### A survey of crystals that contain oxygen for a chosen mean nearest-neighbour distance

The aim is to identify one of 10 crystals that contain oxygen with a mean nearest-neighbour distance of 1.835 Å, accurate to 0.020 Å, and LDA calculations in the unnamed code are carried out candidate by candidate. The following table records the mean atomic mass, already known for every candidate.

```
candidate   structure  mean atomic mass (u)
BaTiO3            R3m                 46.64
LaNbSiGeO8      I-4m2                 38.38
CsLiTaNbO6        R3m                 50.97
MnO2             Pnma                 28.98
LiLaSO         P4/nmm                 48.48
SrCaSn2O6      P4/mmm                 46.11
SrSc2ZrO6         R32                 36.48
TcO3        ReO3 type                 36.25
Sc2ZnSiO6        I4/m                 27.94
SiO2           P6_422                 20.03
```

Since earlier results for crystals that contain oxygen show that those with a higher mean atomic mass mostly have a larger mean nearest-neighbour distance, the mean atomic mass of each candidate offered a guide to where its mean nearest-neighbour distance would lie.

Beginning with MnO2, one obtains a mean nearest-neighbour distance of 1.862 Å.

As the result exceeds the target, the search turns to a crystal with a lower mean atomic mass, namely Sc2ZnSiO6 (27.94 u), and obtains 1.835 Å.

As this result meets the target within the tolerance, this crystal is the one being looked for, and the search was complete after two runs.